This section determines the pressure that gives CsCl (CsCl type) a band gap of 5.18 eV, within 0.01 eV, from WC calculations in Elk 10.4.9. The crystal structures come from a prior relaxation with PBEsol. The available settings are limited to 0, 0.5, 1, 1.5 and 2 GPa.

We start at 0.5 GPa and obtain 5.22 eV. Since one run alone does not reveal the direction and the value is too high, we try 1.5 GPa next and obtain 5.14 eV. The last two runs define a straight line that meets the target at about 1.00 GPa. We therefore calculate at 1 GPa, the nearest option, which gives 5.18 eV. This satisfies the tolerance, and the search concludes.